## A worked search through crystals of three elements for a given maximum zone-centre phonon frequency without LO shift

Here it is shown how one of 11 crystals of three elements can be found with a maximum zone-centre phonon frequency without LO shift within 20.00 cm⁻¹ of 840.04 cm⁻¹. Each calculation is made with r2SCAN in the unnamed code and covers a single candidate.

Earlier calculations have provided the bulk modulus of all candidates. They are collected in the following table.

| candidate | bulk modulus (GPa) |
|---|---|
| LuWO4 (Cmmm) | 206.78 |
| KLuTe2 (R-3m) | 31.61 |
| Y3InN (Pm-3m) | 91.95 |
| BaTiO3 (R3m) | 114.79 |
| BaSiO3 (cubic perovskite) | 205.10 |
| GaIn6Sb7 (R3) | 44.28 |
| ScWO4 (Cmmm) | 220.96 |
| LaWO4 (Cmmm) | 174.11 |
| Li2HfF6 (P-31m) | 66.70 |
| Al3AsN2 (I-4m2) | 142.71 |
| LuIn3C3 (P6_3/mmc) | 123.89 |

From earlier results it is known that, for crystals of three elements, the maximum zone-centre phonon frequency without LO shift is mostly higher when the bulk modulus is higher. This rule, which is limited to crystals of three elements, is followed here.

The calculation is first made for Li2HfF6, giving 590.62 cm⁻¹. This result is too low, so a crystal with a higher bulk modulus is chosen next: Al3AsN2, whose bulk modulus is 142.71 GPa. It gives 639.05 cm⁻¹. A higher bulk modulus should bring the value up, so BaSiO3 is chosen, with 205.10 GPa. Its result is 531.40 cm⁻¹. The result for BaSiO3 has moved away from the target, against the rule of thumb. So bulk modulus is not all that counts, and the search is continued. A higher bulk modulus should bring the value up, so ScWO4 is chosen, with 220.96 GPa. Its result is 837.87 cm⁻¹. The target, 840.04 cm⁻¹, is met within the tolerance, so the search ends with this crystal after four runs.